The aim here is to find the strain along [0001] under uniaxial stress at which Cu (hcp) attains a uniaxial stress of 1.5 GPa, to within 0.3 GPa. The uniaxial stress is computed with PET-MAD-S 1.6 in UPET. It should be kept in mind that the calculations were restricted to -1.6, -0.8, +0.8 and +1.6 %.

Starting at −0.8 %, the result is −1.8 GPa. The current value is too low, and the physics offers a clear guide here: more stretching needs more tensile stress. Following this, the search turns to +0.8 %, where the value is 1.6 GPa. That result is close enough to the target, so no further runs are needed. In total the search took two runs. Interpolated between the runs, the setting for exactly 1.5 GPa is about +0.753 %.